The lattice parameter a as a search criterion across crystals of the CsCl type

We look among 9 crystals of the CsCl type for one with a lattice parameter a of 2.97 Å, within 0.01 Å. The lattice parameter a is calculated for one candidate at a time, with PET-OMat-S in UPET. The known mean atomic masses of the candidates are as follows.

```
candidate  mean atomic mass (u)
ZnCo                       62.2
CoPt                      127.0
AgPt                      151.5
MgCu                       43.9
CoPd                       82.7
LuAu                      186.0
MnPt                      125.0
NiPd                       82.6
CoNi                       58.8
```

Among crystals of the CsCl type, those with a higher mean atomic mass mostly have a larger lattice parameter a, according to earlier results. The search uses this trend. A first calculation, for ZnCo, gives 2.88 Å. Below the target, the search moves to a higher mean atomic mass and takes NiPd (82.6 u). This gives 2.98 Å. The result is close enough to 2.97 Å, so this is the crystal looked for.